The electron affinity of ZrO2 (P4_2/nmc) was to be brought to 1.535 eV, within 0.020 eV, by choice of the thickness of a film with (100) faces. The runs used PBE0@PBE in GPAW. The structures used here came from an earlier relaxation with PBEsol. Only the settings 3.6, 7.2, 10.8 and 14.3 Å were available for the runs.

The search began at 14.3 Å, which gave 1.172 eV.

With the first run already at the end of the available settings and its result too low, only one side was left to search. The run at 7.2 Å followed and gave 1.355 eV.

The right way, but not far enough: a run at 3.6 Å, further along, gave 1.527 eV.

With this the target was reached within the tolerance. The search took three runs in total.